### Finding the biaxial strain in the (10-10) plane that gives SiO2 (P6_222) the wanted volume per atom

I want to know at which biaxial strain in the (10-10) plane the volume per atom of SiO2 (P6_222) comes to 14.30 Å³, within 0.03 Å³. To find out, I run optB88-vdW calculations in SIESTA. The settings at which I am able to carry out runs are -2.4, -1.2, 0, +1.2 and +2.4 %.

I start with a run at 0 % and obtain 14.01 Å³.

My result is too low at this point. Since stretching a crystal usually gives it more volume, the next setting should be +2.4 %. It gives 14.29 Å³. This is within the tolerance, so the search ends here.